## Search among crystals that contain magnesium for a set minimum direct gap

Which of 11 crystals that contain magnesium has a minimum direct gap of 1.35 eV, to within 0.09 eV? Each candidate is calculated in turn with rSCAN in GPAW. All structures used here had previously been relaxed with r2SCAN.

Known values of mean atomic mass for the candidates are as follows.

| candidate | structure | mean atomic mass (u) |
|---|---|---|
| Mg3Sb2 | Pn-3m | 63.3 |
| Mg2GaCuSe4 | I-42m | 62.2 |
| RbMgSb | P4/nmm | 77.2 |
| Mg3ZnO4 | P-6m2 | 25.3 |
| Mg3P2 | Pn-3m | 27.0 |
| Mg2C3 | Pnnm | 16.9 |
| Mg2Si | antifluorite | 25.6 |
| Mg2Cd2Te2SeS | Pmm2 | 80.0 |
| KMgSb | P4/nmm | 61.7 |
| MgAg2GeSe4 | I-42m | 78.6 |
| Mg3As2 | Pn-3m | 44.6 |

For crystals that contain magnesium, previous results suggest that the minimum direct gap is mostly smaller when the mean atomic mass is higher, and the candidates are chosen with this in mind. Mg2C3 is tried first and gives 2.98 eV. Since this lies above the target, the next candidate is Mg2GaCuSe4, with a higher mean atomic mass of 62.2 u. It gives 1.41 eV. This crystal is therefore the one that was looked for, and no further candidates need checking.